Here we search for a band gap of 0.44 eV, within 0.09 eV, among 12 crystals of space group Cm that contain nitrogen. Candidates are calculated one at a time with LAK in VASP. The structures used here come from an earlier relaxation with PBEsol. For every candidate, the mean atomic mass is known in advance. Here are the values:

| candidate | mean atomic mass (u) |
|---|---|
| Zr3HfTi2N4 | 60.39 |
| Y2Sc2InN5 | 45.26 |
| AlGa6InN8 | 42.01 |
| AlB3PN3 | 16.55 |
| Sc3Ga2InN6 | 39.43 |
| Y2Sc2GaN5 | 40.75 |
| Al3In3P2N4 | 45.28 |
| Y2Sc2AlN5 | 36.47 |
| Nb3AlC2N2 | 44.72 |
| Ga3AsPN | 54.85 |
| Nb3VC2N2 | 47.71 |
| Sc3AlGaInN6 | 35.87 |

To choose the next candidate, we use a trend seen in earlier results for crystals of space group Cm that contain nitrogen: those with a higher mean atomic mass mostly have a smaller band gap.

First we calculate Sc3Ga2InN6 and obtain 1.96 eV.

The result is above the target. We therefore pick a crystal with a higher mean atomic mass, Ga3AsPN (54.85 u), and get 0.45 eV.

That is close enough to the target of 0.44 eV, so the search ends with this crystal after two runs.